## Target band gap for BeS (zinc blende): scan of pressure

Sought: the pressure at which BeS (zinc blende) has a band gap of 2.85 eV, within 0.01 eV. Calculations with WC in FLEUR. Before these calculations, all structures were relaxed with PBEsol. Only the settings 0, 3, 6 and 9 GPa are available for runs.

First run at 0 GPa gives 2.92 eV. The first run used the extreme setting, and its value was too high, so only settings on one side remain. Next is 3 GPa, giving 2.85 eV. That matches 2.85 eV within tolerance, and the search stops here, after two runs.